For BaMnSb2 (I4/mmm) I wanted the strain along [110] under uniaxial stress at which the uniaxial stress reaches -0.9 GPa, within 0.1 GPa. I searched for it with r2SCAN calculations in VASP. The settings are limited to -1.5, -0.75, +0.75 and +1.5 %, so any run has to use one of them.

The search began at -0.75 %, with a result of -0.4 GPa. The current value is too high. More stretching needs more tensile stress, so I chose -1.5 % as the next setting. It gave -1.0 GPa. Since this lies within the tolerance, no further runs were needed. The search took two runs in total. Exactly -0.9 GPa would be reached at about -1.375 %, by interpolation between the runs.